This workflow looks for the strain along [001] under uniaxial stress that brings the uniaxial stress of Tl2Ag2AsCl (Pmn2_1) to -0.21 GPa, allowing a deviation of 0.03 GPa, and answers the question with PBE calculations in VASP 6.6.1. Calculations are limited to a fixed set of settings, namely -2, -1, +1 and +2 %.

The first run, at +2 %, gives 0.21 GPa. The value obtained so far is too high. Because more stretching needs more tensile stress, the search moves to -1 %, which gives -0.21 GPa. The result is within the tolerance, so the workflow accepts it and stops the search.